Finding the strain along [001] under uniaxial stress at which KSi2BO6 (P2_12_12_1) has a desired transverse strain

To establish the strain along [001] under uniaxial stress at which the transverse strain of KSi2BO6 (P2_12_12_1) equaled 0.274 % to within 0.050 %, a series of PBEsol calculations was run in the unnamed code. Only the settings -3, -1.5, +1.5 and +3 % were available for the calculations.

At +3 %, the initial run resulted in -0.480 %. Because a crystal that is stretched in one direction usually shrinks across it and the last result was too low, the search proceeded to +1.5 %. This run gave -0.250 %. A linear estimate based on the last two runs gave about -1.9 %, and the next calculation was made at the nearest setting, -1.5 %. It gave 0.264 %. The target of 0.274 % was thus met within the tolerance, and no further runs were made.

The runs were performed in the sequence given in the following table.

\begin{tabular}{lr}
\hline
strain (\%) & transverse strain (\%) \\
\hline
3 & -0.480 \\
1.5 & -0.250 \\
-1.5 & 0.264 \\
\hline
\end{tabular}